ZrTaNb4N6 (C2/m): which pressure gives a lattice parameter c of 5.3597 Å, to within 0.0020 Å? Calculations with PBEsol in VASP 6.6.1 should answer this. Only 0, 2.5, 5 and 7.5 GPa can be run, and nothing else is available.

The first calculation, at 0 GPa, comes out at 5.4010 Å.

As the value is too high and pressure usually shortens the lattice parameters, the search moves to 5 GPa. This gives 5.3732 Å.

Drawing a straight line through the last two points puts the target near 7.4 GPa. The closest setting on offer is 7.5 GPa. Result: 5.3601 Å.

That meets the target of 5.3597 Å within tolerance. No further runs needed.